## Which of the crystals that contain selenium has the wanted minimum direct gap

The task: find, among 12 crystals that contain selenium, a crystal whose minimum direct gap equals 0.750 eV to within 0.040 eV. PBEsol calculations in ABINIT handle one candidate at a time. Before these calculations, PBE+D3(BJ) relaxes the crystal structures. We start from the known mean atomic mass of all candidates:

```
candidate   structure  mean atomic mass (u)
ScSbTeSe2         R3m                  90.5
Al4Te2SeS        P3m1                  59.3
HfSnSe2S2        P3m1                  86.5
W2SeS3           P3m1                  90.5
ScAsTeSe2         R3m                  81.1
GaSe         P6_3/mmc                  74.3
Mo4Se7S          P3m1                  80.7
ScInTeSe2         R3m                  89.1
Al2SeS          P-6m2                  41.2
ScBiTeSe2         R3m                 107.9
Mo2TeSe2S        P3m1                  84.9
GaIn3TeSe3       P3m1                  97.3
```

We let earlier results guide the choice: for crystals that contain selenium, the minimum direct gap is mostly smaller where the mean atomic mass is higher.

1. A first calculation for GaIn3TeSe3 yields 0.188 eV.
2. Since the value is too low, we choose Mo4Se7S, with a lower mean atomic mass of 80.7 u, and obtain 1.005 eV.
3. A linear estimate from the last two results suggests a mean atomic mass of roughly 85.9 u. The closest remaining candidate is HfSnSe2S2 (86.5 u), which yields 1.139 eV.
4. Contrary to the rule, HfSnSe2S2 lands further from the target, so other factors besides the mean atomic mass matter. We continue. We need a higher mean atomic mass and take ScSbTeSe2, with 90.5 u. It returns 0.600 eV.
5. We need a lower mean atomic mass and take ScInTeSe2, with 89.1 u. It returns 0.724 eV.

The result satisfies the target 0.750 eV, so the search ends here. It takes five runs.